# Locating the wanted effective hole mass among crystals that contain tin

Which of 11 crystals that contain tin has an effective hole mass of 0.519 mₑ, within 0.050 mₑ? Candidates are calculated one at a time with PBEsol in GPAW 26.7.0.

The band gap of every candidate is known from earlier calculations and is listed below.

```
candidate,structure,band gap (eV)
TiGe2SnO8,Cmm2,1.609
Zn2Sn2SeS3,P3m1,0.562
Hf3SnO8,Amm2,2.967
Hf2CoAuSn2,R3m,0.797
Si6GeSnO16,C2,3.927
AlCuSn2P4,I-4,0.648
Cs4SnPb3Cl12,Im-3m,1.387
ZnSnBr6,R-3,0.852
Si9Sn,I-4,0.482
Be2GeSnP4,I-4,0.775
TiSnS4,I-4,0.886
```

Earlier results for crystals that contain tin indicate that those with a larger band gap mostly have a larger effective hole mass, and the search uses this.

1. The first candidate is AlCuSn2P4, with an effective hole mass of 0.149 mₑ.
2. Next, with a larger band gap: TiSnS4 (0.886 eV), giving 0.766 mₑ.
3. From a straight line through the last two runs, the target lies near a band gap of 0.791 eV. Hf2CoAuSn2 (0.797 eV) is nearest among the rest and gives 0.460 mₑ.
4. To raise the result, ZnSnBr6 is tried, with a larger band gap of 0.852 eV. It gives 0.495 mₑ.

This crystal is the one sought, and the search ends.